Which biaxial strain in the (0001) plane gives Sr2IBrCl2 (R3m) a minimum direct gap of 5.214 eV, within 0.010 eV? Calculations with HSE06@PBE in GPAW 26.7.0 will tell us. For the structures, we used ones already relaxed with PBE, a separate method from the one used here. Our options for the calculation are 0, +1.2, +2.4 and +3.6 %. Any answer has to be one of these.

Starting with 0 %, the result is 5.189 eV. Look at where we started: an end of the range, and the value was already too low. Only one direction is left, so we go to +1.2 %, which gives 5.255 eV. Here the target, 5.214 eV, is bracketed by 0 % and +1.2 %, and there is nothing available in between. Neither result is close enough. 0 % comes nearest, at 5.189 eV. Interpolating linearly, the target would sit at roughly +0.5 %.